Candidates from a set of 8 point defects in crystals that contain mercury are calculated in turn, with MACE-MPA-0 in MACE, until one has a change in volume per atom within 0.20 % of 4.71 %. Earlier calculations give the distance to the site's neighbours for every candidate. The values are as follows.

\begin{tabular}{lrrr}
\hline
candidate & crystal structure & defect & mean distance to neighbours (Å) \\
\hline
CaHgGeSe3 & P-6 & Al-doped, cell of 36 atoms & 2.310 \\
CuAgHgI4 & P222 & Sb-doped, cell of 28 atoms & 3.003 \\
Cr2HgS4 & spinel & Cu-doped, cell of 28 atoms & 2.357 \\
ZnHgSeS & R3m & 25\% Cl & 2.751 \\
Ga2HgS4 & I-4 & Cd-doped, cell of 35 atoms & 2.573 \\
CdHg6Te5Se2 & R3m & 6.67\% Sb & 2.803 \\
HgTe & zinc blende & 12.5\% Sb & 3.065 \\
HgS & zinc blende & Pt-doped, cell of 32 atoms & 2.360 \\
\hline
\end{tabular}

The choice is guided by earlier results for point defects in crystals that contain mercury. In these, a larger distance to the site's neighbours mostly accompanies a larger change in volume per atom. The search starts with Cu-doped Cr2HgS4, which gives −3.26 %. Since the value is too low, the search moves to a larger distance to the site's neighbours. HgTe with 12.5% Sb, with 3.065 Å, gives 4.80 %. HgTe with 12.5% Sb meets the target with 4.80 %.